Calculations with PBEsol, performed with VASP 6.6.1, are used to establish at which biaxial strain in the (100) plane the isotopically pure lattice thermal conductivity at 300 K of BPO4 (I-4) comes to 41.8 W/(m K) within 0.5 W/(m K). The settings open to calculation are restricted to -1.5, 0, +1.5 and +3 %.

A first calculation is made at 0 %, giving 45.6 W/(m K). The value obtained is too high. To establish which way to go, a further run is carried out at +1.5 %, which yields 41.6 W/(m K). Since this falls within the tolerance, the search is complete, two runs having been made. Interpolation between the runs places the exact value of 41.8 W/(m K) at about +1.43 %.